Which of 12 crystals that contain indium has a band gap of 3.179 eV, within 0.090 eV? We answer this by calculating the band gap with HSE06@PBE in GPAW 26.7.0, one candidate after the other. The geometries used here come from an earlier relaxation with PBEsol.

The table below lists the mean atomic mass of each candidate, which is already known.

```
candidate       structure  mean atomic mass (u)
Al3InAs2P2     I2_12_12_1                  50.9
Al2GaInP4           P-42m                  45.3
AlIn2SbP2            Imm2                  73.4
Al3Ga2InAs3P3          Cm                  54.4
In2SeS2                Cc                  74.5
ZnAlInO4              R3m                  38.7
InHO2              Pmn2_1                  37.0
AlGa3In4P8           P3m1                  59.0
NaIn2AgS4             I-4                  61.1
YGa3In2N6            P31m                  51.0
In2CdGeO6              R3                  51.1
In2CdTe4              I-4                 121.8
```

Earlier results for crystals that contain indium show that those with a higher mean atomic mass mostly have a smaller band gap. This guides which candidate to try next. The first candidate is AlGa3In4P8, and its band gap comes out as 1.659 eV. Since the value is too low, we pick ZnAlInO4, whose mean atomic mass is lower at 38.7 u. The calculation gives 3.724 eV. Drawing a straight line through the last two results, we expect the target near a mean atomic mass of 44.1 u. The closest remaining candidate is Al2GaInP4 at 45.3 u, which gives 2.321 eV. The search ends here without a match. Judging from the results so far and the rule that guided the search, the crystal we want should have a mean atomic mass between 38.7 u and 45.3 u, but none of the untried candidates falls in that range. The closest result was that of ZnAlInO4, at 3.724 eV.